Li2NbBiO6 (R-3): setting the band gap by changing the pressure

The target is a band gap of 1.61 eV for Li2NbBiO6 (R-3), with a tolerance of 0.02 eV. The pressure is varied, and each setting is calculated with PBE in the unnamed code. Only the values 0, 2, 4, 6 and 8 GPa can be sampled in the calculations.

The first run, at 0 GPa, gives 1.30 eV. Run one used the outermost setting, and the value came out too low. The remaining settings are all on one side. The search moved to 4 GPa. This run gave 1.46 eV. The last two runs, joined by a straight line, point to about 7.8 GPa. At 8 GPa, the nearest available setting, the result is 1.61 eV. This meets the target of 1.61 eV within the tolerance. The search ends.